## Selection of a crystal from crystals that contain aluminium by its band gap

For 15 crystals that contain aluminium, the aim is to find one with a band gap of 1.39 eV (tolerance 0.20 eV). The band gap was obtained one candidate at a time, using LDA in SIESTA. Structural relaxation was done separately with PBEsol, and the relaxed structures were used as input. The following table lists the mean atomic mass of the candidates, which is known beforehand.

```
candidate     structure  mean atomic mass (u)
Al2Ga              C2/m                 41.23
MnAl5Co2CuPt         Pm                 56.63
Al2Ga2GeO8         C2/m                 30.31
Al3InCu2           Fmm2                 53.81
Al5GaSb6             Pm                 77.93
Al2GaBN4          I-42m                 23.82
Al2Ga2In3As7        R3m                 75.88
ScAlO3             R-3c                 23.99
Sc2Al2InN5         Immm                 32.87
Al4Co4NiRu       P4/mmm                 50.34
AlB5N6             P3m1                 13.76
TaNbAl6            C2/m                 54.47
MgZrAl2O6          Imm2                 26.55
Al7GaN8              Pm                 23.17
Al3InAu2           Fmm2                 98.28
```

The choice was guided by a trend seen in earlier results for crystals that contain aluminium: a higher mean atomic mass mostly comes with a smaller band gap.

1. The search begins with MgZrAl2O6. Its band gap comes out as 3.50 eV.
2. To bring the result down, MnAl5Co2CuPt was tried, having a higher mean atomic mass of 56.63 u. It gives 0.00 eV.
3. A straight line through the last two results puts the target at a mean atomic mass of about 44.68 u. Of the remaining candidates, Al2Ga comes nearest (41.23 u), and it gives 0.00 eV.
4. Too low a value is obtained, so the search moves to a lower mean atomic mass. Al2Ga2GeO8, at 30.31 u, gives 2.86 eV.
5. From a straight line through the two most recent results, a mean atomic mass of about 35.92 u is expected to meet the target. Sc2Al2InN5, with 32.87 u, is nearest among those left and yields 1.31 eV.

With the target of 1.39 eV matched within tolerance, the search ends at this crystal after five runs.